Searching among crystals of three elements for a chosen Fermi velocity

Suppose we need a crystal with a Fermi velocity of 4.4 ×10⁵ m/s, within 0.2 ×10⁵ m/s, from a set of 15 crystals of three elements. Calculations with PBEsol in PySCF are done for one candidate after another. Before these calculations, all structures were relaxed with r2SCAN. For each candidate, the mean atomic mass is known in advance, as listed here.

| candidate | structure | mean atomic mass (u) |
|---|---|---|
| MnAlFe2 | Heusler | 48.4 |
| AlCuPd2 | Heusler | 75.8 |
| MnAlNi2 | Heusler | 49.8 |
| InAgSe2 | R-3m | 95.2 |
| HgCdTe2 | P4/mmm | 142.1 |
| SiGeSn2 | R3m | 84.5 |
| HgCdSe2 | P4/mmm | 117.7 |
| MnAlRu2 | Heusler | 71.0 |
| ZnSnSe2 | P4/mmm | 85.5 |
| AlGaNi2 | Heusler | 53.5 |
| Cu2AgSn | Heusler | 88.4 |
| VO2F | P4/mmm | 25.5 |
| LaInN2 | P4/mmm | 70.4 |
| InCuPd2 | Heusler | 97.8 |
| AlGaRu2 | Heusler | 74.7 |

The choice is guided by a trend seen in earlier results for crystals of three elements: a higher mean atomic mass mostly comes with a higher Fermi velocity. For AlGaNi2, the first candidate, the result is 7.1 ×10⁵ m/s. The result is too high. Following the rule of thumb, we pick VO2F, which has a lower mean atomic mass of 25.5 u, and obtain 3.2 ×10⁵ m/s. The value lies below the target, so the next candidate should have a higher mean atomic mass. We choose MnAlFe2 (48.4 u) and obtain 1.4 ×10⁵ m/s. Here the rule of thumb fails: MnAlFe2 lies further from the target, which shows that the mean atomic mass is not the only factor. Being below the target, this points to a higher mean atomic mass, so we try MnAlNi2 at 49.8 u. It yields 4.4 ×10⁵ m/s. This is the crystal that was sought, so the search ends here.